**Finding the biaxial strain in the (001) plane that gives Si3Sn (P-4m2) a chosen band gap**

The aim is to find the biaxial strain in the (001) plane at which the band gap of Si3Sn (P-4m2) reaches 0.314 eV, within 0.010 eV. Calculations with r2SCAN in GPAW answer this. Each calculation must use one of the settings -0.75, 0, +0.75 and +1.5 %. Settings outside this list are not available.

At 0 %, the result is 0.416 eV. The result lies above the target. To find the direction, a second run follows at +1.5 %, giving 0.538 eV. Following a straight line through the two latest results, the target should lie near −1.25 %. The run is made at −0.75 % and yields 0.321 eV. The target was 0.314 eV, and this result lies within the tolerance. The search therefore ends.